## Finding a crystal with the right substitution energy among point defects in crystals that contain aluminium

Which of 13 point defects in crystals that contain aluminium has a substitution energy of 0.729 eV, within 0.090 eV? We calculate the substitution energy with PET-OMat-S in UPET, one candidate at a time. The table below lists the distance to the site's neighbours of each candidate, taken from earlier calculations.

\begin{tabular}{lrrr}
\hline
candidate & crystal structure & defect & mean distance to neighbours (Å) \\
\hline
Al4CuPt & I422 & Ru-doped, cell of 24 atoms & 2.566 \\
AlGa5As6 & P3m1 & In-doped, cell of 48 atoms & 2.615 \\
AlGaIn2Sb4 & R3m & Zn-doped, cell of 32 atoms & 2.691 \\
Al3GaSb2P2 & P-4m2 & Sn-doped, cell of 32 atoms & 2.620 \\
YScAl4N6 & Cm & S-doped, cell of 36 atoms & 2.333 \\
AlAuO2 & P6\_3/mmc & Zn-doped, cell of 32 atoms & 2.068 \\
AlSb & zinc blende & Ga-doped, cell of 32 atoms & 2.694 \\
AlIn4P5 & R3m & Pb-doped, cell of 30 atoms & 2.662 \\
AlGa2P3 & P3m1 & In-doped, cell of 48 atoms & 2.522 \\
TiAlCu2 & Heusler & Ga-doped, cell of 32 atoms & 2.625 \\
Ga3AlAs4 & P-4m2 & Ge-doped, +1\% biaxial strain in the (001) plane, cell of 32 atoms & 2.508 \\
LaYAl2O6 & R32 & Zr-doped, cell of 40 atoms & 2.151 \\
AlCo2Si2 & P-3m1 & Fe-doped, cell of 30 atoms & 2.391 \\
\hline
\end{tabular}

When we look at earlier results for point defects in crystals that contain aluminium, a larger distance to the site's neighbours tends to go with a lower substitution energy. That gives us a sensible way to choose. Our first calculation is for Zn-doped AlGaIn2Sb4, with a result of 0.213 eV. Too low. The next candidate should have a smaller distance to the site's neighbours, so we take In-doped AlGa5As6, at 2.615 Å, and get 0.377 eV. A linear estimate from the last two results suggests a distance to the site's neighbours of about 2.452 Å. Among the crystals still left, Ge-doped Ga3AlAs4 is nearest, at 2.508 Å. Its result is 0.963 eV. From a linear estimate through the last two points, the target lay near a distance to the site's neighbours of 2.551 Å. The nearest candidate left was Ru-doped Al4CuPt, with 2.566 Å. Its result was 0.791 eV. This crystal matches the target closely enough, and the search is complete.